# Which of the crystals that contain yttrium meets a set formation energy

Which of 11 crystals that contain yttrium has a formation energy of -1.1829 eV/atom, within 0.1000 eV/atom? To answer this, LDA calculations in CP2K 2026.2 were run for one candidate at a time.

The volume per atom of each candidate was known from earlier calculations and is listed below.

```
candidate  structure  volume per atom (Å³)
YGaN2          P-4m2                 14.16
NaYCdN2        P-4m2                 18.87
YBiTeSe          R3m                 28.82
KYCdN2         P-4m2                 21.08
LaYTe3          P3m1                 33.16
YVO4        I4_1/amd                 12.74
Y2ScAlN4        P4mm                 12.07
LaYI6             R3                 41.76
RbYCdN2        P-4m2                 22.15
LaYGa2O6         R32                 11.14
Y2ScInN4        P4mm                 12.88
```

Among crystals that contain yttrium, a larger volume per atom had mostly gone with a higher formation energy in earlier results. The search used this as a guide, within crystals that contain yttrium only.

The first candidate was KYCdN2, with a calculated formation energy of -0.5776 eV/atom. Too high. A smaller volume per atom was sought, and YGaN2, at 14.16 Å³, gave -1.1248 eV/atom. With this result inside the tolerance, the crystal was identified and no further candidates were examined. The search used two runs.